This search looks for the biaxial strain in the (001) plane giving Ge3Sn5O8 (P4mm) a mean nearest-neighbour distance of 2.1759 Å, with a tolerance of 0.0030 Å. Each run is a rev-vdW-DF2 calculation in VASP. Only -2.4, -1.2, 0, +1.2 and +2.4 % are on offer as run settings.

A first calculation at -2.4 % comes out at 2.1391 Å. Current result too low. Physically, stretching a crystal usually moves its atoms apart. That points towards -1.2 %, which returns 2.1517 Å. Drawing a straight line through the last two points puts the target near +1.1 %. We run the nearest available setting, +1.2 %, and get 2.1772 Å. That meets the target: +1.2 %, with 2.1772 Å, after three runs in all.

The runs above are tabulated here in the sequence they were done.

| strain (%) | mean nearest-neighbour distance (Å) |
|---|---|
| -2.4 | 2.1391 |
| -1.2 | 2.1517 |
| 1.2 | 2.1772 |